## Finding the share of S replaced by Se that gives Mo4Te5S3 (Cm) a chosen lattice parameter c

At which share of S replaced by Se does the lattice parameter c of Mo4Te5S3 (Cm) come to 5.93 Å, within 0.01 Å? Calculations with rev-vdW-DF2 in VASP give the answer. Calculations are available only at the following settings: 0, 33.3, 66.7 and 100 %.

We start at 100 %, which gives 5.97 Å. With the first run at the edge of the range and its value too high, there is just one direction left. We continue with 66.7 % and obtain 5.93 Å. This meets the target within the tolerance. In total the search took two runs.